Calculations with rev-vdW-DF2 in Quantum ESPRESSO are made one candidate at a time, to find which of 14 crystals that contain molybdenum has a formation energy of -0.75 eV/atom, within 0.03 eV/atom. Earlier calculations already give the mean nearest-neighbour distance of each candidate, as the table shows.

```json
[
  {"candidate": "Mo4Te6SeS", "structure": "P3m1", "mean nearest-neighbour distance (Å)": 2.657},
  {"candidate": "NbW2MoTe8", "structure": "Pmm2", "mean nearest-neighbour distance (Å)": 2.748},
  {"candidate": "PdMoTe4", "structure": "P-3m1", "mean nearest-neighbour distance (Å)": 2.735},
  {"candidate": "Mo2Te2SeS", "structure": "P-6m2", "mean nearest-neighbour distance (Å)": 2.600},
  {"candidate": "TaMoTe2S2", "structure": "P3m1", "mean nearest-neighbour distance (Å)": 2.560},
  {"candidate": "ReMoTe2Se2", "structure": "P-6m2", "mean nearest-neighbour distance (Å)": 2.629},
  {"candidate": "NbW2MoS8", "structure": "Pmm2", "mean nearest-neighbour distance (Å)": 2.421},
  {"candidate": "MoSnS4", "structure": "P2/m", "mean nearest-neighbour distance (Å)": 2.450},
  {"candidate": "W4Mo", "structure": "R-3m", "mean nearest-neighbour distance (Å)": 2.741},
  {"candidate": "TaMoTe3Se", "structure": "P-3m1", "mean nearest-neighbour distance (Å)": 2.712},
  {"candidate": "Ta2WMoSe8", "structure": "Imm2", "mean nearest-neighbour distance (Å)": 2.571},
  {"candidate": "ReMoS4", "structure": "R3m", "mean nearest-neighbour distance (Å)": 2.406},
  {"candidate": "ReMoS4", "structure": "Pmmn", "mean nearest-neighbour distance (Å)": 2.393},
  {"candidate": "Nb2Mo2Se7S", "structure": "P3m1", "mean nearest-neighbour distance (Å)": 2.550}
]
```

Among crystals that contain molybdenum, a larger mean nearest-neighbour distance has mostly gone together with a higher formation energy in earlier results, and that pattern guides the search. A calculation for Mo2Te2SeS opens the search and yields -0.50 eV/atom. Above the target, then. Next in line is MoSnS4, chosen for its smaller mean nearest-neighbour distance of 2.450 Å, and it gives -0.55 eV/atom. Too high, then. Next is ReMoS4 (Pmmn), whose mean nearest-neighbour distance of 2.393 Å is smaller, and it yields -0.74 eV/atom. This crystal fits, and the search ends here.